### MoSeS (Cm): band gap controlled by biaxial strain in the (100) plane

Which biaxial strain in the (100) plane gives MoSeS (Cm) a band gap of 0.841 eV, to within 0.008 eV? optB88-vdW runs in SIESTA 5.4.2 settle this. Before these calculations, each structure was relaxed with PBE+D3(BJ). The accessible settings are limited to -3.6, -2.4, -1.2 and 0 %.

First run: 0 %, giving 0.730 eV. With the first run at the edge of the range already too low, the remaining candidates all lie on one side. The next is -1.2 %, with 0.790 eV. A linear estimate from the last two runs gives about -2.2 %. The next run uses the nearest setting, -2.4 %, and gives 0.842 eV. This matches the target of 0.841 eV within the tolerance, so the search ends after three runs.